**A screen of crystals that contain iron for a chosen maximum zone-centre phonon frequency without LO shift**

The target is a maximum zone-centre phonon frequency without LO shift of 254 cm⁻¹, within 5 cm⁻¹, and the candidates are 10 crystals that contain iron. Calculations with PET-OMat-S in UPET are run for one candidate after another.

Each candidate's mean atomic mass is already known. The table below lists these values.

| candidate | structure | mean atomic mass (u) |
|---|---|---|
| Fe3Ni5Pt2 | C2/m | 85 |
| Fe6CoNi | P4/mmm | 57 |
| FePdSiGe | P2_1 | 66 |
| FeAgP | P-62m | 65 |
| CrGaFeCo | F-43m | 59 |
| Fe3CoNi4Pt4 | Pmm2 | 103 |
| BaFe2As2 | I4/mmm | 80 |
| Ga2FeS4 | P-42m | 46 |
| Fe6PtGe | P4/mmm | 75 |
| TaFe6Si6 | P6/mmm | 53 |

Among crystals that contain iron, a higher mean atomic mass has mostly gone with a lower maximum zone-centre phonon frequency without LO shift in earlier results. This trend guides the choice of candidates.

The first calculation is for Ga2FeS4. Its maximum zone-centre phonon frequency without LO shift comes out as 324 cm⁻¹. To bring the value down, the next candidate should have a higher mean atomic mass. The choice is FeAgP, at 65 u, which gives 306 cm⁻¹. The last result exceeds the target, so BaFe2As2 is calculated next, with a higher mean atomic mass of 80 u. It gives 291 cm⁻¹. Because the value is too high, the search turns to Fe3Ni5Pt2, which has a higher mean atomic mass (85 u). The calculation gives 279 cm⁻¹. Since the value is too high, a candidate with a higher mean atomic mass is chosen next. This is Fe3CoNi4Pt4, whose mean atomic mass is 103 u, and its result is 255 cm⁻¹. With this result inside the tolerance, the crystal is identified, and the workflow stops after five runs.